Our target is a minimum direct gap of 4.374 eV for ZnCl2 (single layer), with a tolerance of 0.010 eV. The quantity to vary is the biaxial strain in its plane. Calculations are done with PBE in VASP 6.6.1. Only the settings -2, -1, 0, +1 and +2 % are available for the calculations.

We begin at 0 %. The result is 4.477 eV.

This is too high. One run alone does not tell us which way to go, so we try +2 %. It gives 4.367 eV.

This is within the tolerance. The search ends here.